Calculations with PBEsol in ABINIT were used to find, among 10 crystals of four elements, one whose minimum optical phonon frequency is 110.62 cm⁻¹, within 5.00 cm⁻¹. One candidate was calculated at a time.

From earlier calculations, the following values of bulk modulus are available for the candidates:

| candidate | structure | bulk modulus (GPa) |
|---|---|---|
| Li2MoGeO6 | R-3 | 161 |
| Al2BAs2P | P3m1 | 88 |
| ScGa2InO6 | P-3m1 | 190 |
| Al2GaP2N | Cm | 109 |
| ScAlGa2N4 | Cmmm | 230 |
| ScAlIn2N4 | R-3m | 203 |
| Zn2HgTeS2 | P3m1 | 62 |
| RbKIBr | P4/mmm | 13 |
| Al2GaPN2 | Cm | 142 |
| ZnBeTeSe | P3m1 | 63 |

In the search, use was made of earlier results for crystals of four elements, which show that a higher minimum optical phonon frequency is mostly found together with a higher bulk modulus. First, ZnBeTeSe was calculated, with a result of 52.93 cm⁻¹. Too low, so the search moved to a higher bulk modulus, choosing Li2MoGeO6 at 161 GPa. It gave 109.00 cm⁻¹. This agrees with the target of 110.62 cm⁻¹ within the tolerance, and the search was concluded with this crystal. In total, two runs were made.